**Finding the right Debye temperature among crystals that contain indium**

Which of 14 crystals that contain indium has a Debye temperature of 599.77 K, within 20.00 K? We calculate the Debye temperature with PBE in Quantum ESPRESSO, one candidate at a time.

The table below lists the volume per atom for every candidate, taken from earlier calculations.

| candidate | volume per atom (Å³) |
|---|---|
| InP (R-3m) | 26.6 |
| InB3N4 (P-43m) | 8.1 |
| In2MoO6 (P4_2/mnm) | 12.7 |
| Sc3InB (Pm-3m) | 20.6 |
| Sc2AlInN4 (Cmmm) | 11.2 |
| InBP2 (P-4m2) | 18.1 |
| YSc2InN4 (P4/mmm) | 12.8 |
| InN (wurtzite) | 16.0 |
| ScAl2InN4 (I-4) | 12.8 |
| ScInN2 (P4/nmm) | 12.2 |
| GaInCdSe4 (I-4) | 28.2 |
| YScInN3 (P3m1) | 13.1 |
| Y2InN3 (Immm) | 14.2 |
| AlIn2As2P (I-4m2) | 26.4 |

Earlier results for crystals that contain indium show that those with a larger volume per atom mostly have a lower Debye temperature. We use this to guide the choice.

We begin with In2MoO6 and get 473.31 K. That is too low. So next we pick a crystal with a smaller volume per atom: InB3N4, at 8.1 Å³. It gives 857.90 K. From the last two results, a straight line points to a volume per atom of roughly 11.2 Å³. We take Sc2AlInN4, with 11.2 Å³, as the closest. It gives 732.36 K. The result is too high. We move to a larger volume per atom and take ScInN2 (12.2 Å³). It gives 602.34 K. This is the crystal we were looking for.